At which pressure does the density of BeS (zinc blende) come to 2.583 g/cm³? The answer is found by calculations with r2SCAN+D3(BJ) in GPAW 26.7.0. A deviation of up to 0.010 g/cm³ is accepted. Only the settings 0, 3, 6 and 9 GPa are available for runs.

The starting setting is 0 GPa. The calculated value there is 2.385 g/cm³. The current value is too low. It is known that pressure raises the density. The search therefore moves to 6 GPa, which gives 2.517 g/cm³. A linear estimate from the last two runs puts the target near 9.0 GPa. The closest setting that can be used is 9 GPa. It gives 2.576 g/cm³. The result matches the target of 2.583 g/cm³ within the tolerance. No further runs are needed.